Tuning the mean nearest-neighbour distance of Al5Rh (Amm2) by strain along [010] under uniaxial stress

We run MACE 0.3.16 with MACE-MPA-0 at several values of the strain along [010] under uniaxial stress until the mean nearest-neighbour distance of Al5Rh (Amm2) lies within 0.001 Å of 2.675 Å. Runs are possible only at -1.5, 0, +1.5 and +3 %, and the search therefore stays within this set.

Starting at +1.5 %, we find 2.672 Å. Too low. A single run gives no direction, so we add a run at +3 %, which yields 2.669 Å. A straight line through the last two runs reaches the target at about 0.0 %. The nearest available setting is 0 %, and it gives 2.675 Å. The value falls within the tolerance. We stop the search.

All runs from this protocol appear below, in the order we carry them out.

| strain (%) | mean nearest-neighbour distance (Å) |
|---|---|
| 1.5 | 2.672 |
| 3 | 2.669 |
| 0 | 2.675 |